Among 17 crystals that contain scandium, one with an effective electron mass of 1.00 mₑ within 0.04 mₑ is sought. Each candidate is calculated separately using r2SCAN in GPAW.

For each candidate, the minimum direct gap is already known from earlier calculations and is shown in the table.

\begin{tabular}{lrr}
\hline
candidate & structure & minimum direct gap (eV) \\
\hline
ScAl2InN4 & P4mm & 1.22 \\
Y2Sc3AlN6 & Cm & 0.91 \\
ScGe3H3O6 & R3m & 2.58 \\
Sc3InB2N6 & C2 & 1.21 \\
Mg2ScNbO6 & P4/mmm & 2.51 \\
ScCuNF & P3m1 & 1.68 \\
Sc2Al3InCd3O12 & Cm & 2.39 \\
ScTa2AlO8 & P2 & 4.32 \\
Sc5InN6 & P2/m & 0.94 \\
LaLuSc2O6 & Pm & 3.80 \\
ScGaO3 & R32 & 4.58 \\
MgSc2HfO6 & Imm2 & 3.60 \\
YSc4InN6 & Cm & 0.99 \\
LuScO3 & P3m1 & 4.41 \\
ScAgF4 & R-3m & 2.98 \\
ScInN2 & P4/nmm & 1.03 \\
Sc2AlInO6 & R3 & 4.65 \\
\hline
\end{tabular}

Earlier results for crystals that contain scandium show that those with a larger minimum direct gap mostly have a larger effective electron mass. This was used to guide the choice. Starting with Y2Sc3AlN6, the calculated effective electron mass is 0.27 mₑ. Since the value is too low, the next candidate should have a larger minimum direct gap. ScAgF4 (2.98 eV) is chosen and gives 0.64 mₑ. The value is below the target, and ScTa2AlO8, with a larger minimum direct gap of 4.32 eV, is tried next. It gives 1.85 mₑ. From the last two results, a linear estimate gives roughly 3.38 eV for the minimum direct gap. The candidate left that comes nearest is MgSc2HfO6 (3.60 eV). It gives 0.98 mₑ. This crystal is therefore the one that was looked for.